Finding the biaxial strain in the (010) plane that gives MgZn3Cd2O6 (C222) a chosen in-plane stress

The aim is to find the biaxial strain in the (010) plane at which the in-plane stress of MgZn3Cd2O6 (C222) reaches 0.74 GPa, within 0.07 GPa. Calculations with PET-MAD-S 1.6 in UPET 0.3.1 answer this. Runs could be carried out at -1, -0.5, +0.5 and +1 % and at no other setting.

The initial setting is -0.5 %. It gives -0.31 GPa. The value obtained so far was too low. It is known that more stretching needs more tensile stress. The next run therefore used +0.5 %, on the side this points to. It gave 0.41 GPa. A linear estimate from the last two results points to about +0.96 %. The run at +1 %, the closest available setting, gives 0.73 GPa. This result lies within the tolerance, so the search ends here.